Using r2SCAN in the unnamed code, we search for the share of N replaced by C at which the lattice parameter a of TaN (WC type) equals 2.97 Å to within 0.01 Å. We should keep in mind that runs are possible only at 0, 33.3, 66.7 and 100 %.

We begin at 0 %, where the calculation yields 2.94 Å. The first run was made at one end of the range of settings, and its value came out too low. Only settings on one side of it are left to try, so we turn next to 33.3 %, which gives 2.97 Å. This meets the target of 2.97 Å within the tolerance, which brings the search to an end.